This section searches 9 crystals of four elements for one with a band gap of 2.388 eV, within 0.100 eV, calculating one candidate at a time with PBEsol in ABINIT.

For each candidate, earlier calculations provide the formation energy:

```
candidate,structure,formation energy (eV/atom)
BaSrCu4O4,I-4m2,-1.362
CaNiBN,P4/nmm,-0.958
Mg4AgPd3Sb4,P-43m,-0.534
SrMoSnO6,P312,-2.153
Li2ZrMoO6,R3,-2.492
HfTiPb2O6,Fm-3m,-2.477
BeCdSeS,R3m,-0.592
Sr2LiReO6,Fm-3m,-2.443
Y3BiS2O4,Amm2,-2.616
```

Since earlier results for crystals of four elements show a smaller band gap mostly where the formation energy is higher, the candidates are chosen with this in mind.

Starting with BaSrCu4O4, the calculation gives 1.510 eV.

This is too low, so a crystal with a lower formation energy comes next: SrMoSnO6, whose formation energy is -2.153 eV/atom. It gives 2.008 eV.

For HfTiPb2O6, chosen for its lower formation energy of -2.477 eV/atom after a result that was too low, the calculation gives 2.441 eV.

At 2.441 eV, the value for HfTiPb2O6 meets the target of 2.388 eV, found after three runs.